Solution: the biaxial strain in the (11-20) plane needed for a given band gap of MgCdSn2O6 (R3)

We look for the biaxial strain in the (11-20) plane that brings the band gap of MgCdSn2O6 (R3) to 1.57 eV, allowing a deviation of 0.01 eV. Each run uses PBE in the unnamed code. Keep in mind that the crystal can be computed at -2.4, -1.2, 0, +1.2 and +2.4 % only.

At 0 %, the first calculation gives 1.64 eV. The value lies above the target, but from one run we cannot tell which way to move. A run at +1.2 % gives 1.58 eV. That result is close enough to 1.57 eV, and the search stops after two runs.